We have 10 crystals of space group C2/m that contain oxygen and want one whose effective hole mass is 2.3 mₑ, give or take 0.1 mₑ. The effective hole mass is calculated with the unnamed plane-wave code at the r2SCAN level, one crystal at a time. Earlier calculations give the minimum direct gap for every candidate, as shown here.

\begin{tabular}{lr}
\hline
candidate & minimum direct gap (eV) \\
\hline
Li3Ag5O4 & 1.11 \\
NaAu7O4 & 0.92 \\
LiAu7O4 & 0.72 \\
SrCa4O5 & 4.36 \\
GeSn3O8 & 1.76 \\
HfGeO4 & 4.53 \\
Mg2CdHg3O6 & 2.04 \\
HfCd2SnO6 & 2.46 \\
TlAu7O4 & 1.10 \\
HfTi3O8 & 2.34 \\
\hline
\end{tabular}

In earlier results for crystals of space group C2/m that contain oxygen, the minimum direct gap and the effective hole mass mostly rise together, with a larger minimum direct gap going with a larger effective hole mass. This tells us which candidate to pick.

Our first calculation is for HfCd2SnO6, and it gives 2.0 mₑ.

The result is below the target, so the next candidate should have a larger minimum direct gap. We choose SrCa4O5, with 4.36 eV, and get 0.9 mₑ.

The result for SrCa4O5 has moved away from the target, against the rule of thumb, so minimum direct gap is not all that counts. We carry on with the search. Since the value is too low, we look for a larger minimum direct gap. HfGeO4 has 4.53 eV, and its result is 2.3 mₑ.

This lies within the tolerance, so we have found our crystal after three runs.